To settle which biaxial strain in the (10-10) plane yields a density of 3.543 g/cm³ for Mg2Ni (P6_222), within 0.010 g/cm³, a series of PBEsol calculations was run in the unnamed plane-wave code. Because runs can only be performed at -2.4, -1.2, 0, +1.2 and +2.4 %, the question comes down to choosing among these settings.

A first calculation at +1.2 % yields 3.518 g/cm³.
So far the result is too low. Physics offers a guide here: stretching a crystal usually lowers its density. Following that hint, the next run uses 0 % and yields 3.573 g/cm³.
In the end no setting hits the mark. The neighbouring settings 0 % and +1.2 % give results that bracket the target of 3.543 g/cm³, yet neither falls within the tolerance. The closer of the two is +1.2 %, at 3.518 g/cm³, and a straight line between the two results would reach the target at roughly +0.7 %.